The aim is to find, among 9 films with (100) faces, a crystal whose minimum direct gap is 1.06 eV to within 0.10 eV. Candidates were calculated one after another using r2SCAN in VASP. The table below gives, for each candidate, the mean nearest-neighbour distance obtained in earlier calculations.

```
candidate        crystal structure    film  mean nearest-neighbour distance (Å)
LiC(100)                      Immm   9.1 Å                                 1.71
Zn3Se2S(100)                Cmc2_1   5.9 Å                                 2.36
HfNbNO3(100)                  P2_1   9.9 Å                                 1.97
Mg4HgTe5(100)                  I-4  15.3 Å                                 2.73
ZnCdTe2(100)                Pmn2_1   6.8 Å                                 2.65
ZrBN2Cl(100)                 I-4m2   5.9 Å                                 1.74
AlIn2SbAs2(100)               Imm2   8.7 Å                                 2.58
CdBiS2Br(100)                 C2/m  19.9 Å                                 2.62
NbVBi2O8(100)                I-4m2   3.7 Å                                 1.86
```

Earlier results for films with (100) faces show that those with a larger mean nearest-neighbour distance mostly have a smaller minimum direct gap. This tendency guides the choice of the next candidate.

1. Starting with HfNbNO3(100), the result is 2.95 eV.
2. The next candidate is ZnCdTe2(100), selected for its larger mean nearest-neighbour distance of 2.65 Å, since the previous value was too high. Its result is 2.39 eV.
3. To lower the result, a candidate with a larger mean nearest-neighbour distance is needed. Mg4HgTe5(100), at 2.73 Å, gives 0.97 eV.

The result falls within the tolerance, so this crystal is the one that was looked for, and the search ends after three runs.